I want the pressure that brings the volume per atom of Ga3B2SbAs3N3 (P31m) to 14.501 Å³, within 0.030 Å³, and I find it through PBEsol calculations in VASP. The available settings are 0, 1.5, 3 and 4.5 GPa. I cannot run the calculation at any other value.

I start at 0 GPa, which gives 14.700 Å³. At this point the result was too high. It is known that pressure lowers the volume per atom, so the next run used 3 GPa and gave 14.287 Å³.

A linear estimate from the last two runs puts the target near 1.4 GPa, so I run at 1.5 GPa, the closest setting available. It gives 14.484 Å³. This result is close enough to the target of 14.501 Å³, and I end the search after three runs.